## Finding the biaxial strain in the (10-10) plane at which ZnS (P6_3mc) reaches a chosen mean nearest-neighbour distance

This part asks at which biaxial strain in the (10-10) plane the mean nearest-neighbour distance of ZnS (P6_3mc) comes to 2.3280 Å, with a tolerance of 0.0030 Å. To answer this, calculations were run with HISS in the unnamed code. It should be kept in mind that runs are possible only at -3.6, -2.4, -1.2 and 0 %.

Starting at -2.4 %, the calculated value is 2.3058 Å. The current result is too low. From physics it is known that stretching a crystal usually moves its atoms apart. Following this, the next run used -1.2 % and gave 2.3200 Å.

Drawing a straight line through the last two results puts the target at about -0.5 %. The closest available setting is 0 %, and there the value is 2.3337 Å. The search ends without a match. The results for -1.2 % and 0 % bracket the target of 2.3280 Å, but both are outside the tolerance, and there is no setting between them. The nearest result is 2.3337 Å, from 0 %. Drawing a straight line between the two results gives an estimate of about -0.5 % for the target.